**Finding the biaxial strain in the (11-20) plane at which Al2O3 (R-3c) reaches the wanted density**

Goal: the biaxial strain in the (11-20) plane at which the density of Al2O3 (R-3c) reaches 3.895 g/cm³, within 0.006 g/cm³. Calculations with PET-MAD-S 1.6 in UPET 0.3.1 answer this. The available settings are limited to -0.75, 0, +0.75 and +1.5 %.

The first run, at 0 %, gives 3.977 g/cm³. It is known that stretching a crystal usually lowers its density. With the value too high, the next setting is +0.75 %, and it gives 3.936 g/cm³. A straight line through the last two runs reaches the target at about +1.50 %. The nearest available setting, +1.5 %, gives 3.893 g/cm³. This is within tolerance of the target, so the search ends.